The minimum direct gap of 9 crystals of space group P3m1 is to be calculated with PBE in CP2K 2026.2, one candidate at a time, until one meets 0.930 eV within 0.100 eV.

The candidates and their known mean atomic mass are listed below.

| candidate | mean atomic mass (u) |
|---|---|
| ScAlGa2N4 | 33.4 |
| SiC5 | 14.7 |
| Mg8SeS7 | 31.1 |
| Al2InBN4 | 29.5 |
| Zn5SnSe3S3 | 64.9 |
| AlB5N6 | 13.8 |
| Si5Sn | 43.2 |
| LiYSO | 36.0 |
| YGa7P8 | 51.5 |

Since earlier results for crystals of space group P3m1 show a higher mean atomic mass mostly accompanying a smaller minimum direct gap, the search among them relied on this tendency.

1. We begin with Al2InBN4, which gives 1.070 eV.
2. Since the result lies above the target, we turn to a crystal with a higher mean atomic mass, namely Mg8SeS7 (31.1 u), which yields 2.468 eV.
3. With Mg8SeS7, the result moves away from the target despite the rule of thumb, so the mean atomic mass is not the only factor. The search goes on. To bring the result down, we choose a crystal with a higher mean atomic mass, YGa7P8 at 51.5 u, which gives 1.029 eV.

That places it within the tolerance, and the search concludes after three runs.